### Finding the biaxial strain in the (10-10) plane that gives AlGa2N3 (P6_3mc) a chosen volume per atom

We want the biaxial strain in the (10-10) plane that brings the volume per atom of AlGa2N3 (P6_3mc) to 11.296 Å³, to within 0.030 Å³. Calculations with MACE-MPA-0 in MACE are used to find it. The workflow can run calculations only at -3, -2, -1 and 0 %.

We start at -3 % and obtain 10.884 Å³. The next run uses -2 %. It was chosen because the value so far is too low and because stretching a crystal usually gives it more volume. The result is 11.040 Å³.

Drawing a straight line through the last two results, we expect the target near -0.4 %. We run the closest available setting, 0 %, and get 11.362 Å³. The target lies between the results at -2 % and 0 %, so the next run is at -1 %, between the two. It gives 11.199 Å³. The workflow stops here and reports that no setting reaches the target. The target of 11.296 Å³ lies between the results of the adjacent settings -1 % and 0 %, and neither is within the tolerance. Of the two, 0 % is closer, giving 11.362 Å³. A linear estimate between them suggests about -0.4 %.